Screening crystals of space group I-4 for a chosen formation energy

A formation energy of −0.540 eV/atom, within 0.070 eV/atom, is sought among 11 crystals of space group I-4, calculating the candidates one by one with PBEsol in Quantum ESPRESSO. For each candidate the mean nearest-neighbour distance is known from earlier calculations and appears in the following table.

```json
[
  {"candidate": "ZnAlGaSe4", "mean nearest-neighbour distance (Å)": 2.415},
  {"candidate": "GaCu2BTe4", "mean nearest-neighbour distance (Å)": 2.400},
  {"candidate": "ZrSi5N8", "mean nearest-neighbour distance (Å)": 1.759},
  {"candidate": "HfSi4GeN8", "mean nearest-neighbour distance (Å)": 1.766},
  {"candidate": "AlInCdSe4", "mean nearest-neighbour distance (Å)": 2.469},
  {"candidate": "SrCaHfRuO6", "mean nearest-neighbour distance (Å)": 2.087},
  {"candidate": "ZnIn2Se4", "mean nearest-neighbour distance (Å)": 2.500},
  {"candidate": "ZnAlGaS4", "mean nearest-neighbour distance (Å)": 2.276},
  {"candidate": "Ga2HgTe4", "mean nearest-neighbour distance (Å)": 2.662},
  {"candidate": "HgAl2Se4", "mean nearest-neighbour distance (Å)": 2.439},
  {"candidate": "ZnAlGaO4", "mean nearest-neighbour distance (Å)": 1.816}
]
```

Among crystals of space group I-4, a larger mean nearest-neighbour distance has mostly come with a higher formation energy in earlier results, which guides the selection. The first candidate is Ga2HgTe4, with a formation energy of −0.253 eV/atom. Too high. Moving to a smaller mean nearest-neighbour distance, the next candidate is ZnIn2Se4 (2.500 Å), which gives −0.561 eV/atom. The result meets the target of −0.540 eV/atom within the tolerance, so this is the crystal sought.